Using PBEsol in VASP 6.6.1, I compute the maximum atomic spin moment of one candidate after another among 12 crystals that contain caesium until one is at 0.72 μB to within 0.10 μB.

Here is the density of states near the Fermi level of each candidate, as known from earlier work:

| candidate | DOS within 0.2 eV of the Fermi level (states/eV per atom) |
|---|---|
| Cs2HfTiBr6 (P-3m1) | 0.3 |
| Cs2MoBr6 (Fm-3m) | 0.7 |
| CsNdTe2 (R-3m) | 1.7 |
| Cs4VGaAs4 (I222) | 0.2 |
| Cs2DyCuCl6 (Fm-3m) | 0.8 |
| CsGaRe2O6 (P4/mmm) | 0.6 |
| Cs2CoAgF6 (Fm-3m) | 1.0 |
| CsVO2 (P4/mmm) | 1.0 |
| CsCuCl3 (P6_3/mmc) | 0.7 |
| CsCuBrCl2 (Cmcm) | 0.8 |
| CsTiSeO (Pmm2) | 0.5 |
| CsCoCuS2 (I-4m2) | 0.8 |

From what I have seen before for crystals that contain caesium, the density of states near the Fermi level and the maximum atomic spin moment tend to rise together. I pick candidates on that basis.

The first candidate is CsVO2, and its maximum atomic spin moment comes out as 2.55 μB. Above target. Next candidate: CsTiSeO, density of states near the Fermi level 0.5 states/eV per atom, which is lower. It gives 0.73 μB. Good enough: this crystal meets the target, and it took two runs.